We look for the biaxial strain in the (0001) plane at which AlAgSeS (R3m) has an in-plane stress of 3.2 GPa. A difference of 0.3 GPa is allowed. The runs use PBEsol in the unnamed code. We can only run the calculation at -3, -1.5, +1.5 and +3 %. No other settings are available.

The first run, at -3 %, gives -2.4 GPa. The last run gives a value that is too low. The next setting follows from the fact that more stretching needs more tensile stress. It is -1.5 %, and it gives -1.3 GPa.

The linear estimate from the last two runs is about +4.6 %. The closest setting we can use is +3 %. There the result is 3.2 GPa. It is within the tolerance. So three runs were enough to reach the target.